Finding a crystal with a chosen phonon-limited resistivity at 300 K among crystals that contain gold

Task: among 9 crystals that contain gold, find one with a phonon-limited resistivity at 300 K of 13.3 μΩ cm, within 0.4 μΩ cm. I compute one candidate at a time, using PBEsol in the unnamed code.

Earlier calculations give the Drude plasma energy of each candidate:

```
candidate   structure  Drude plasma energy (eV)
AuRhSn2         P-3m1                     6.781
In2AuPd2         P3m1                     6.408
MgAu        CsCl type                     8.826
AgAu           P4/mmm                     8.366
AuPd3      Cu3Au type                     6.478
InAuPdSb         P3m1                     5.933
AuPdSn4        P4/mmm                     6.747
InAu2Pd        P4/mmm                     6.524
MgAuSn         P6_3mc                     6.015
```

Previous results for crystals that contain gold link Drude plasma energy and phonon-limited resistivity at 300 K. Those with a higher Drude plasma energy mostly have a lower phonon-limited resistivity at 300 K, and I choose on that basis. The first calculation, for InAu2Pd, gives 12.5 μΩ cm. Below target. The next choice is In2AuPd2, with a lower Drude plasma energy of 6.408 eV, giving 10.8 μΩ cm. The rule of thumb fails for In2AuPd2: its result moved away from the target. The Drude plasma energy alone is not enough. I continue. To raise the result, a crystal with a lower Drude plasma energy is taken: InAuPdSb (5.933 eV). Its result is 14.9 μΩ cm. The last two results, joined by a straight line, point to a Drude plasma energy of about 6.118 eV. I pick MgAuSn, at 6.015 eV, and get 13.3 μΩ cm. This is the crystal I was looking for.